At which strain along [100] under uniaxial stress does the mean nearest-neighbour distance of Ta2Nb2AsP3 (C2) reach 2.5445 Å, within 0.0002 Å? We answer this with PBE calculations in GPAW. Calculations can be done at -2, -1, 0, +1 and +2 % only, which sets the resolution of the answer.

Starting from -2 %, the calculation returns 2.5225 Å. Setting 0 % is tried next and gives 2.5444 Å. The choice follows from the last result being too low, since stretching a crystal usually moves its atoms apart. At 0 % the result, 2.5444 Å, is close enough to 2.5445 Å. That ends the search after two runs.